For GeO2 (P4_2/mnm), which strain along [001] under uniaxial stress brings the maximum zone-centre phonon frequency without LO shift to 786.94 cm⁻¹, give or take 0.70 cm⁻¹? We find out by running PBE in CP2K. Calculations can be done at -1, 0, +1 and +2 % and at no other settings.

Starting at 0 %, we obtain 785.37 cm⁻¹. The value is too low, and one run alone does not show the direction, so we add a run at +2 %. Result: 777.99 cm⁻¹. Wrong direction. Going to the other side, at -1 %, we get 788.75 cm⁻¹. So the search ends without a match. Between -1 % and 0 % the result crosses 786.94 cm⁻¹, yet both results miss the tolerance. We report 0 %, which gives 785.37 cm⁻¹, as the closest. A linear estimate puts the target at about -0.5 %.